The task is to find the pressure at which SiC (wurtzite) has an elastic constant C12 of 117.55 GPa. A deviation of 1.00 GPa is allowed. Each run is a calculation with PBEsol, done in Quantum ESPRESSO. The runs can be done at 0, 2, 4 and 6 GPa. No other settings are possible.

The first run is at 0 GPa. It gives 111.01 GPa.

The first run used a setting at one end of the range, and its value is too low. Only settings on one side remain. The next run uses 4 GPa. It gives 125.46 GPa.

The last two runs define a straight line. On it, the target lies at roughly 1.8 GPa. The closest setting we can use is 2 GPa, which gives 118.23 GPa.

That is within the tolerance, and no further run is needed.